This search runs through 15 crystals of two elements one at a time, calculating the transverse speed of sound with SevenNet-0 in SevenNet, until one gives 3.596 km/s within 0.080 km/s.

For each candidate, the mean atomic mass is known in advance. The table lists it.

| candidate | structure | mean atomic mass (u) |
|---|---|---|
| ZnSe | wurtzite | 72 |
| CoCu3 | Cu3Au type | 62 |
| GeC | zinc blende | 42 |
| MnW3 | Fm-3m | 152 |
| NbMo2 | I4/mmm | 95 |
| InRh | CsCl type | 109 |
| In2Co | I4/mcm | 96 |
| SmS | rock salt | 91 |
| Co3Pd | Imm2 | 71 |
| PtAs2 | Pa-3 | 115 |
| AlP | zinc blende | 29 |
| In4C3 | R-3m | 71 |
| NiB | CsCl type | 35 |
| HfZn2 | cubic Laves | 103 |
| Pd3Pt | Cu3Au type | 129 |

The choice of the next candidate follows a trend from earlier results for crystals of two elements: where the mean atomic mass is higher, the transverse speed of sound is mostly lower.

The search starts with HfZn2, which gives 1.674 km/s.

This is too low, so the next candidate has a lower mean atomic mass: AlP, with 29 u. It gives 3.645 km/s.

This crystal is the one sought, and the search stops after two runs.